Determination of the strain along [001] under uniaxial stress at which BaF2 (fluorite) attains a specified uniaxial stress

The strain along [001] under uniaxial stress at which the uniaxial stress of BaF2 (fluorite) reaches -1.7 GPa, within 0.2 GPa, is sought. It is determined by calculations with PBEsol in GPAW. No settings other than -2.4, -1.2, +1.2 and +2.4 % are available for runs.

At +2.4 %, a value of 1.6 GPa is obtained. Because more stretching needs more tensile stress, a value that is too high indicates on which side the search should continue. Accordingly, -1.2 % is tried next, and -0.8 GPa is obtained. A linear estimate from the last two results places the target near -2.5 %. The closest setting available is -2.4 %, which yields -1.6 GPa. The target of -1.7 GPa is thus reached within the tolerance, and the search ends here.